Which of these 13 crystals that contain lead has a band gap of 1.1 eV, within 0.2 eV? We calculate the band gap for one candidate at a time, using rSCAN in VASP. The crystal structures themselves come from an earlier relaxation with PBE, a separate method. Before we start, the table shows the known mean atomic mass of every candidate.

| candidate | structure | mean atomic mass (u) |
|---|---|---|
| Ba2Ti4SnPbO12 | Amm2 | 49.20 |
| PbSe | rock salt | 143.09 |
| Pb4P | I4/mmm | 171.95 |
| CdPb5Se2S4 | C2/m | 119.55 |
| Zr3Ti2Pb5O15 | R3m | 65.82 |
| SrTi2PbO6 | I4mm | 48.65 |
| Pb5SeS4 | C2/m | 124.32 |
| Pb5Se4S | Immm | 138.39 |
| BaZr2PbO6 | Amm2 | 62.30 |
| Si3Ge5SnPb | Cm | 77.33 |
| PbZrO3 | cubic perovskite | 69.28 |
| Ba8Pb2AsP | Amm2 | 134.91 |
| Ba4Hf5PbO15 | P4/mmm | 75.56 |

To choose well, we use what earlier results show for crystals that contain lead, namely that a higher mean atomic mass mostly comes with a smaller band gap.

The first candidate is Ba2Ti4SnPbO12, which gives 1.9 eV. Since the result is too high, the next candidate should have a higher mean atomic mass. We take PbZrO3 (69.28 u) and get 2.8 eV. The result for PbZrO3 moved away from the target, against the rule of thumb. So the mean atomic mass does not decide everything here, and we carry on with the search. To bring the value down, we go to a crystal with a higher mean atomic mass: CdPb5Se2S4, at 119.55 u. This gives 1.1 eV. This is the one we were after, with the target of 1.1 eV met, and the search ends after three runs.